The aim here is to find the strain along [11-20] under uniaxial stress at which Al3Sb2As (P3m1) has a uniaxial stress of 1.656 GPa, within 0.200 GPa, using PBE calculations in VASP. The permitted settings are fixed at -3, -1.5, +1.5 and +3 %, and no other values can be requested.

A first calculation at -3 % returns -2.661 GPa. Because more stretching needs more tensile stress and the current value is too low, the workflow selects -1.5 % as the next setting. It returns -1.286 GPa. Drawing a straight line through the two most recent points suggests about +1.7 %. The closest setting that can be used is +1.5 %, yielding 1.187 GPa. The step was not large enough. Going on to +3 % gives 2.228 GPa. Between +1.5 % and +3 %, which are neighbours among the available settings, the result passes through 1.656 GPa without either run landing within the tolerance. The closest result is 1.187 GPa, from +1.5 %. Interpolating linearly gives an estimate of about +2.2 %.

The table below lists every run described above, in the order in which it was carried out.

```json
[
  {"strain (%)": -3, "uniaxial stress (GPa)": -2.661},
  {"strain (%)": -1.5, "uniaxial stress (GPa)": -1.286},
  {"strain (%)": 1.5, "uniaxial stress (GPa)": 1.187},
  {"strain (%)": 3, "uniaxial stress (GPa)": 2.228}
]
```